At which strain along [0001] under uniaxial stress does the density of Al2GaInO6 (R3) reach 5.471 g/cm³, within 0.008 g/cm³? Calculations with SevenNet-l3i5 in SevenNet answer the question. Calculations are available only at -2.4, -1.2, 0, +1.2 and +2.4 %.

The search begins at 0 %, which gives 5.549 g/cm³.

The value found up to this point is too high. Stretching a crystal usually lowers its density, so the search moves to +2.4 %, where the result is 5.467 g/cm³.

The result is within the tolerance, and with that the search is complete after two runs.

By interpolation between the runs, the setting for exactly 5.471 g/cm³ is about +2.28 %.